### Finding the pressure that gives PdS (P4_2/m) a target mean nearest-neighbour distance

At which pressure does the mean nearest-neighbour distance of PdS (P4_2/m) reach 2.351 Å, within 0.003 Å? You answer this with MACE-MPA-0 calculations in MACE. Only the settings 0, 3, 6 and 12 GPa are available for runs.

Run one uses 0 GPa and returns 2.358 Å.

The current value is too high. From physics we know that pressure usually brings the atoms closer together, so 3 GPa is the sensible next choice. It yields 2.345 Å.

The target of 2.351 Å lies between the results for 0 GPa and 3 GPa, which are neighbours among the available settings. Neither result falls within the tolerance, so the search ends without a match. The closest is 3 GPa with 2.345 Å, and linear interpolation puts the target at about 1.6 GPa.